Which of 10 crystals that contain nitrogen has a minimum direct gap of 9.42 eV, within 0.20 eV, was determined by calculating the minimum direct gap of the candidates one by one with r2SCAN in VASP. The atomic positions and cell parameters had been optimized with PBE before these calculations were performed. The following table gives the known mean atomic mass for each candidate.

```
candidate	structure	mean atomic mass (u)
NaNO2	Imm2	17.25
YIn4N5	Immm	61.82
LaYN2	C2/m	63.96
ScGaInN3	P-3m1	45.25
AlGa2N3	P6_3mc	34.74
BN	zinc blende	12.41
MgZnSi2N4	Pc	25.24
ZrSi5N8	Pm	24.55
Si3N4	Fd-3m	20.04
TaNbAl2N4O2	P1	41.58
```

For crystals that contain nitrogen, earlier results indicate that the minimum direct gap is mostly smaller when the mean atomic mass is higher. This relation was applied in selecting the candidates.

The calculation for Si3N4, chosen as the first candidate, yielded 3.96 eV. The result lay below the target. Accordingly, a candidate with a lower mean atomic mass was selected, namely BN (12.41 u), which gave 9.48 eV. This crystal matches the target of 9.42 eV within the tolerance and was accordingly taken as the result of the search.